Our question: among 12 crystals that contain germanium, which one has a mean nearest-neighbour distance of 2.4202 Å, to within 0.0400 Å? Each candidate is calculated separately with r2SCAN in the unnamed code.

Before starting, it helps to list what we already know: the mean atomic mass of every candidate.

| candidate | structure | mean atomic mass (u) |
|---|---|---|
| TaWSi2Ge2 | Amm2 | 94.37 |
| SiGe6O8 | F-43m | 39.46 |
| GeSb2S4 | I-4m2 | 63.48 |
| SiGeO4 | P2_1/c | 27.45 |
| Si3GeSeN4O | P1 | 30.79 |
| CoPt3Si2Ge2 | Pm | 105.70 |
| Ni3PdIr4Si5Ge3 | Pm | 88.11 |
| Ge2Pb3C | Cm | 129.81 |
| GeSnCO | P3m1 | 54.84 |
| Co4SiGe | P-6m2 | 56.07 |
| ZnCu2GeTe4 | I-4 | 96.94 |
| Li8GeO6 | P6_3cm | 14.94 |

When we look at earlier results for crystals that contain germanium, a higher mean atomic mass tends to go with a larger mean nearest-neighbour distance. That gives us a sensible way to choose.

Our first calculation is for Ge2Pb3C, with a result of 2.4876 Å. Too high. The next candidate should have a lower mean atomic mass, so we take CoPt3Si2Ge2, at 105.70 u, and get 2.3945 Å. This crystal matches the target closely enough, and the search is complete.